We look for a crystal with a volume per atom of 14.35 Å³, allowing 0.50 Å³, among 9 crystals that contain germanium. One candidate at a time is calculated with PBE+U in VASP 6.6.1.

The mean atomic mass of each candidate is already known and is listed in the table below.

| candidate | structure | mean atomic mass (u) |
|---|---|---|
| GeSnO4 | F-43m | 43 |
| Gd4GeSb7 | P1 | 129 |
| Mn3FeGe2O8 | Imma | 35 |
| LiMn2Ge3O9 | P-1 | 32 |
| Nd2EuFeGe2 | Pnma | 107 |
| BaV2Ge2O8 | P-3m1 | 39 |
| Gd2Co3Ge5 | Ibam | 85 |
| VAgGe2O6 | C2/c | 40 |
| BaNi2Ge2O8 | P-3 | 41 |

Earlier data on crystals that contain germanium show a tendency that helps here. Those with a higher mean atomic mass mostly also have a larger volume per atom, and the next candidate is chosen accordingly.

For VAgGe2O6, the first candidate, the calculated volume per atom is 12.57 Å³. The result falls short, and the next choice is GeSnO4, whose mean atomic mass of 43 u is higher. It yields 25.55 Å³. The value is too high. A lower mean atomic mass should help, so BaNi2Ge2O8 (41 u) is next. Its result is 16.62 Å³. After three runs, the search ends without a match. The results so far and the rule that guided the search place the wanted crystal at a mean atomic mass between 40 u and 41 u, yet none of the untried candidates falls in that range. The closest result was that of VAgGe2O6, at 12.57 Å³.